### Target density of ZnGeN2 (Pna2_1): determination of the share of Ge replaced by Si

At which share of Ge replaced by Si does the density of ZnGeN2 (Pna2_1) reach 5.34 g/cm³, within 0.06 g/cm³? Calculations with LDA in VASP answer this. The accessible settings are limited to 0, 25, 50, 75 and 100 %.

The first run, at 25 %, gives 5.96 g/cm³. Too high, with no direction known from one run. A second run at 50 % gives 5.66 g/cm³. By a straight line through the last two results, the target lies at about 77 %. Run at the nearest setting, 75 %: 5.35 g/cm³. The result is within the tolerance, so the search stops here, after three runs.